The biaxial strain in the (100) plane that gives Fe3Ni2 (P4/mmm) a chosen volume per atom

At which biaxial strain in the (100) plane does the volume per atom of Fe3Ni2 (P4/mmm) reach 11.44 Å³? A deviation of 0.02 Å³ is allowed. The runs use PET-OMat-S in UPET 0.3.1. The settings at which a calculation may be performed are restricted to -0.75, 0, +0.75 and +1.5 %.

The first result is 11.32 Å³. It comes from the run at 0 %. So far the result was too low. It is known that stretching a crystal usually gives it more volume. That pointed to +0.75 % as the next setting. The run gave 11.44 Å³. This is within the tolerance. The search ends here.